Calculations with PBE+D3(BJ)+SOC, performed in GPAW, are used to find the strain along [100] under uniaxial stress that brings the band gap of Al4SbAsP2 (Pmm2) to 0.585 eV within 0.007 eV. All calculations were performed on structures previously relaxed with PBE. The settings accessible to the calculations are restricted to 0, +0.5, +1 and +1.5 %.

The initial run is performed at +0.5 % and gives 0.638 eV.

The result exceeds the target. The direction of change cannot be inferred from one run alone, so a second run is made at +1.5 %. It gives 0.730 eV.

The last two runs define a straight line that meets the target near -0.08 %. The closest setting that can be used is 0 %, which gives 0.586 eV.

The value of 0.586 eV at 0 % lies within the tolerance, so the search is concluded after three runs.